## Which of the crystals of space group P6_3/mmc reaches the wanted shear modulus

Out of 13 crystals of space group P6_3/mmc, one with a shear modulus of 166.11 GPa is sought, within 7.00 GPa. Each candidate is calculated in turn with PET-OMat-S in UPET. Known values of the volume per atom, from earlier calculations, are listed for each candidate below.

```
candidate  volume per atom (Å³)
ScReC2                   10.852
AlMo3C2                  12.417
GaGeN2                   12.322
Ac3Si                    34.248
RbTaBr3                  31.600
TiMo2N3                   9.960
MgI2                     42.137
GdHgPb                   27.450
Nb2CrCo3                 12.948
MgCl2                    26.513
Nb2PbC                   16.705
MgBr2                    32.328
CrMoN2                    9.063
```

The search relies on a trend seen in earlier results for crystals of space group P6_3/mmc. Those with a larger volume per atom mostly have a lower shear modulus. First comes MgI2, with a shear modulus of 7.11 GPa. Too low. The search moves to a smaller volume per atom and takes Nb2PbC (16.705 Å³). Its result is 71.27 GPa. Since the value is too low, CrMoN2 is chosen next for its smaller volume per atom, 9.063 Å³. It gives 189.63 GPa. The last two results, on a straight line, point to a volume per atom of about 10.582 Å³. Among those left, ScReC2 is closest with 10.852 Å³. Its result is 167.97 GPa. This crystal is the one that was looked for, and the search ends after four runs.